Which of these 10 crystals that contain potassium reaches a density of 4.666 g/cm³, to within 0.200 g/cm³? To find out, we run HSE06 calculations in the unnamed code, one crystal after another.

The table below lists the mean atomic mass of each candidate, which is already known.

```json
[
  {"candidate": "KSrZr2O6", "structure": "P4/mmm", "mean atomic mass (u)": 40.5},
  {"candidate": "KNaMnCl6", "structure": "P312", "mean atomic mass (u)": 36.6},
  {"candidate": "KBaHf2O6", "structure": "Fm-3m", "mean atomic mass (u)": 62.9},
  {"candidate": "Rb2KTaNb2O9", "structure": "P3m1", "mean atomic mass (u)": 48.1},
  {"candidate": "KMnAgCl6", "structure": "P312", "mean atomic mass (u)": 46.1},
  {"candidate": "RbK2Nb3O9", "structure": "P3m1", "mean atomic mass (u)": 39.1},
  {"candidate": "KSrTi2O6", "structure": "P4/mmm", "mean atomic mass (u)": 31.8},
  {"candidate": "Rb2KTa3O9", "structure": "P3m1", "mean atomic mass (u)": 59.8},
  {"candidate": "KInSe2", "structure": "R-3m", "mean atomic mass (u)": 78.0},
  {"candidate": "K2Ge2Pb2O7", "structure": "P-3", "mean atomic mass (u)": 57.7}
]
```

For crystals that contain potassium, earlier calculations suggest that mean atomic mass and density tend to rise together. The choice of the next candidate follows this trend.

The first candidate is KBaHf2O6, and its density comes out at 7.229 g/cm³. Too high, so we pick a candidate with a lower mean atomic mass. KSrZr2O6 has 40.5 u and gives 4.690 g/cm³. The result lies within the tolerance, which makes this crystal the answer.